The biaxial strain in the (001) plane is sought at which the volume per atom of AlGaSbAs (Pmm2) comes to 26.152 Å³, within 0.040 Å³. The volume per atom is calculated with PBEsol in SIESTA. Given: calculations can be carried out at -2.4, -1.6, -0.8 and 0 % and at no intermediate or further setting.

Starting at -1.6 %: 25.804 Å³. Result so far: too low. Known relation: stretching a crystal usually gives it more volume. Next setting accordingly: 0 %. Value: 26.252 Å³.

Between -1.6 % and 0 % the result crosses the target. Run at -0.8 %: 26.031 Å³. The available settings do not reach 26.152 Å³ within the tolerance. The bracketing neighbours are -0.8 % and 0 %, and the closer of the two is 0 %, with 26.252 Å³. Joining the two results by a straight line, the target corresponds to about -0.36 %.